Calculations with r2SCAN+D3(BJ) in VASP 6.6.1 are used to find a suitable biaxial strain in the (100) plane for Sb2Se3 (Pnma). The target is a density of 5.779 g/cm³. The tolerance is 0.006 g/cm³. Runs are possible only at the following settings: -2.25, -1.5, -0.75 and 0 %.

The first run is at −1.5 %. It gives 5.866 g/cm³.

The current value is too high. It is known that stretching a crystal usually lowers its density. The search therefore moves to 0 %, which gives 5.783 g/cm³. This value lies within the tolerance. The search is complete after two runs.